Searching crystals of space group C222 that contain oxygen for a given band gap

Which of 8 crystals of space group C222 that contain oxygen has a band gap of 8.7 eV, within 0.1 eV? The band gap was calculated for one candidate at a time with PBE0@PBE in GPAW. Before these calculations, all structures were relaxed with PBEsol.

For every candidate, the mean atomic mass is known beforehand and given below.

| candidate | mean atomic mass (u) |
|---|---|
| Si2CO6 | 18.24 |
| Ge2CO6 | 28.14 |
| Hf2SnO6 | 63.52 |
| ZrSi2O6 | 27.04 |
| Sn2CO6 | 38.38 |
| GeC2O6 | 21.41 |
| HfSi2O6 | 36.74 |
| Ge2SnO6 | 40.00 |

Among crystals of space group C222 that contain oxygen, a higher mean atomic mass has in earlier results mostly gone together with a smaller band gap, and the search makes use of this. The first candidate is HfSi2O6, whose band gap comes out as 7.4 eV. The value lies below the target. GeC2O6, whose mean atomic mass is lower at 21.41 u, is therefore calculated next and gives 7.2 eV. Against the rule of thumb, GeC2O6 takes the result further from the target. This indicates that the mean atomic mass does not account for everything, and the search is continued. To raise the result, a candidate with a lower mean atomic mass is needed. Si2CO6, at 18.24 u, gives 8.7 eV. The result falls within the tolerance, so this crystal is the one that was looked for, and the search ends after three runs.